## Tuning the volume per atom of Al4CoCu2Ir (Cmm2) by strain along [010] under uniaxial stress

Goal: a volume per atom of 13.126 Å³ (within 0.008 Å³) for Al4CoCu2Ir (Cmm2), reached by changing the strain along [010] under uniaxial stress. Calculations were done with PBE in the unnamed code. Runs were only possible at 0, +0.75, +1.5 and +2.25 %.

The search began at +2.25 %. The result was 13.289 Å³. Because stretching a crystal usually gives it more volume and the last result was too high, the next setting followed directly: +1.5 %. Its run gave 13.232 Å³.

The last two runs, joined by a straight line, pointed to about +0.11 %. The next run was at 0 %, the nearest available setting, and gave 13.121 Å³. It lay within the tolerance, and the search stopped there.